Finding the right minimum direct gap among crystals that contain aluminium

We looked among 10 crystals that contain aluminium for one whose minimum direct gap came to 1.09 eV, within 0.05 eV, calculating one candidate after another with PBEsol in Quantum ESPRESSO.

For each candidate, the formation energy was known from previous calculations. These values are collected in the following table.

\begin{tabular}{lrr}
\hline
candidate & structure & formation energy (eV/atom) \\
\hline
AlGa3As2P2 & R3m & -0.378 \\
Sc2Al2InN5 & C2/m & -1.245 \\
AlBP2 & P3m1 & -0.203 \\
Al6GaSbAs6 & Cm & -0.361 \\
Al2InBN4 & Cm & -0.776 \\
Al2GaIn2As5 & Cm & -0.306 \\
LaScAlInO6 & I-4 & -2.872 \\
AlIn4SbP4 & I-4 & -0.228 \\
SrAl2B2S7 & R32 & -0.887 \\
Al4AsP3 & P3m1 & -0.533 \\
\hline
\end{tabular}

This rule held for crystals that contain aluminium in earlier results: those with a higher formation energy mostly had a smaller minimum direct gap. It shaped the order of the search.

1. First came Al6GaSbAs6, and its minimum direct gap turned out to be 1.03 eV.
2. The value was too low, pointing to a lower formation energy. The next candidate, AlGa3As2P2 with -0.378 eV/atom, gave 1.10 eV.

This crystal met the target, and the search ended there.